Search over the biaxial strain in the (001) plane for a target density in AlGa3Sb3As (Amm2)

We determine the biaxial strain in the (001) plane at which the density of AlGa3Sb3As (Amm2) reaches 4.829 g/cm³ within 0.010 g/cm³, using PBE calculations in VASP. Calculations are available only at the following settings: -1.2, 0, +1.2 and +2.4 %.

At 0 %, the initial calculation yields 4.946 g/cm³. The result so far is too high. Given that stretching a crystal usually lowers its density, +1.2 % is chosen next and yields 4.886 g/cm³. The linear estimate is +2.3 %. The nearest setting, +2.4 %, is calculated next and gives 4.824 g/cm³. As this is within tolerance of the target value, no further runs are needed.

For reference, the full set of runs is tabulated below in order of execution.

| strain (%) | density (g/cm³) |
|---|---|
| 0 | 4.946 |
| 1.2 | 4.886 |
| 2.4 | 4.824 |